Target: a mean nearest-neighbour distance of 2.55 Å for GaIn3Se3S (P3m1), to within 0.01 Å. Variable: pressure. Calculations: r2SCAN+rVV10, VASP. Calculations are available only at 0, 2, 4 and 8 GPa.

Starting at 0 GPa, the value obtained is 2.57 Å. The result is too high. The next setting, 2 GPa, was taken on the side indicated by the fact that pressure usually brings the atoms closer together. It gave 2.55 Å. This satisfies the tolerance for the target value 2.55 Å, and the search ends after two runs.